Using MACE-MPA-0 in MACE, we search for the pressure at which the mean nearest-neighbour distance of CoSi (P2_13) equals 2.297 Å within 0.001 Å. The settings you can choose from are 0, 2, 4, 6 and 8 GPa, and nothing in between can be run.

The calculation at 0 GPa comes out at 2.315 Å. At this point the result is too high, and pressure usually brings the atoms closer together. The search therefore continues with 2 GPa, which yields 2.310 Å. Drawing a straight line through the last two results, we expect the target at about 7.2 GPa. We run at the closest available setting, 8 GPa, and get 2.297 Å. The result is within the tolerance, and the search is finished after three runs.